The question is which of 13 crystals that contain selenium has an effective electron mass of 0.569 mₑ, to within 0.010 mₑ. The effective electron mass is calculated for one candidate at a time with WC in SIESTA.

The table below gives the band gap of every candidate, taken from earlier calculations.

| candidate | structure | band gap (eV) |
|---|---|---|
| Zn5TeSeS3 | Imm2 | 1.237 |
| Si3Se2O4 | C2 | 2.369 |
| LiInSe2 | Pna2_1 | 1.654 |
| Zn2Cd2Te3Se | Pmm2 | 0.677 |
| Mg3CdSe4 | Cm | 1.950 |
| SrSe | rock salt | 2.353 |
| Sn2SeO3 | R-3m | 1.460 |
| Cu2Se | Pn-3m | 1.633 |
| MgZn2CdSe4 | P-42m | 1.334 |
| ZnBeTeSe | P3m1 | 1.392 |
| Mg5Cd3Se8 | P222 | 1.794 |
| ZnCd4Te4Se | R3m | 0.470 |
| LiSbSe2 | R-3m | 0.549 |

Among crystals that contain selenium, a larger band gap has mostly gone with a larger effective electron mass in earlier results. The search uses this as a guide. We begin with Sn2SeO3. Its effective electron mass is calculated as 0.249 mₑ. The value falls short, so we pick Si3Se2O4, with a larger band gap of 2.369 eV. Result: 0.573 mₑ. Si3Se2O4 meets the target with 0.573 mₑ, after two runs in all.